# Search for a prescribed minimum direct gap among films with (110) faces that contain arsenic

The target is a minimum direct gap of 0.80 eV within 0.02 eV. Candidates are 8 films with (110) faces that contain arsenic, calculated successively with LDA in VASP 6.6.1. Each candidate's mean nearest-neighbour distance, taken from earlier calculations, is listed in the table.

| candidate | crystal structure | film | mean nearest-neighbour distance (Å) |
|---|---|---|---|
| In5Sb3As2(110) | – | 11 Å, As at the surface | 2.71 |
| AlAs(110) | zinc blende | 10.1 Å | 2.43 |
| In3AsP2(110) | – | 12 Å, As at the surface | 2.52 |
| Ga2SbAs(110) | – | 9 Å, As at the surface | 2.50 |
| In2SbAs(110) | – | 9 Å, As at the surface | 2.68 |
| MgSiAs2(110) | I-42d | 10.5 Å | 2.38 |
| InAs(110) | zinc blende | 6.4 Å | 2.61 |
| Si6AsN5O3(110) | – | 14 Å, As at the surface | 1.70 |

Earlier results show that films with (110) faces that contain arsenic with a larger mean nearest-neighbour distance mostly have a smaller minimum direct gap. The selection follows this trend.

First, Si6AsN5O3(110) is calculated: 1.52 eV. The result exceeds the target. Next is AlAs(110), with a larger mean nearest-neighbour distance of 2.43 Å, which yields 1.24 eV. To lower the result, the next candidate has a larger mean nearest-neighbour distance: In5Sb3As2(110) at 2.71 Å, yielding 0.44 eV. A linear estimate places the target near a mean nearest-neighbour distance of 2.58 Å. The closest remaining candidate, InAs(110) at 2.61 Å, yields 0.80 eV. This crystal is the one sought, and the search ends.